Searching crystals of space group Immm for a given formation energy

This brief searches 13 crystals of space group Immm for one whose formation energy is -0.5200 eV/atom, to within 0.1000 eV/atom. Each candidate is calculated in turn with PBEsol, using VASP 6.6.1. Below, the mean nearest-neighbour distance of each candidate is given as found in earlier calculations.

| candidate | mean nearest-neighbour distance (Å) |
|---|---|
| Li2CuO2 | 1.933 |
| Cd3TeSe2 | 2.808 |
| MgZnCd2F8 | 2.040 |
| Na9Sb2P | 3.028 |
| Pd2Mo | 2.707 |
| Ta3NbO8 | 2.010 |
| NiIr2Si6 | 2.372 |
| Sr2MnO3 | 2.119 |
| AlRu3 | 2.505 |
| Ti3Nb2N5 | 2.110 |
| Ti3SiO8 | 1.854 |
| Na2LiF3 | 2.157 |
| Nb4MoN5 | 2.160 |

Within crystals of space group Immm, those with a larger mean nearest-neighbour distance have mostly shown a higher formation energy in earlier results, and this guides the search.

Calculating Ti3Nb2N5 first gives a formation energy of -1.6651 eV/atom. Too low. A larger mean nearest-neighbour distance should help, so AlRu3 (2.505 Å) comes next and yields -0.1199 eV/atom. A linear estimate based on the last two results points to a mean nearest-neighbour distance of about 2.403 Å, and NiIr2Si6, the nearest remaining candidate at 2.372 Å, yields -0.5463 eV/atom. This crystal meets the target within the tolerance, which ends the search after three runs.